At which share of Se replaced by S does the longitudinal speed of sound of Ga2CuPSe2 (I-4m2) come to 5.084 km/s, within 0.040 km/s? This is determined below with HSE06 in the unnamed plane-wave code. The settings considered here are restricted to 0, 25, 50, 75 and 100 %.

The first run, at 100 %, yields 5.702 km/s. Since the result at the outermost setting already exceeded the target, only settings on one side were left. The calculation was then repeated with 75 %, which gave 5.472 km/s. A linear estimate from the last two runs places the target near 33 %. The closest setting available is 25 %, and it yields 5.085 km/s. This lies within the tolerance, and the search was concluded after three runs.